Looking for the strain along [110] under uniaxial stress that puts the volume per atom of ZrHfN2F2 (P-4m2) at 11.30 Å³ to within 0.01 Å³, using PBEsol calculations in VASP. The available settings are limited to 0, +1, +2 and +3 %, and the answer must be sought among these.

At 0 % the first run comes out at 11.23 Å³. The value so far is too low. Since stretching a crystal usually gives it more volume, the next run uses +1 %, which gives 11.30 Å³. That is within the tolerance, so the search stops here after two runs.